# Finding the biaxial strain in the (001) plane at which SrSbP (P4/nmm) reaches a chosen mean nearest-neighbour distance

The task in this exercise is to find the biaxial strain in the (001) plane that brings the mean nearest-neighbour distance of SrSbP (P4/nmm) to 2.6487 Å, to within 0.0006 Å, using r2SCAN as implemented in VASP. Calculations are available only at the following settings: 0, +0.8, +1.6 and +2.4 %.

A first calculation at 0 % returns 2.6570 Å. Our first choice was an extreme setting, and it produced a value that is too high. Only one side of the range is left to search. Running +1.6 % gives 2.6489 Å. With this result inside the tolerance, the search ends after two runs.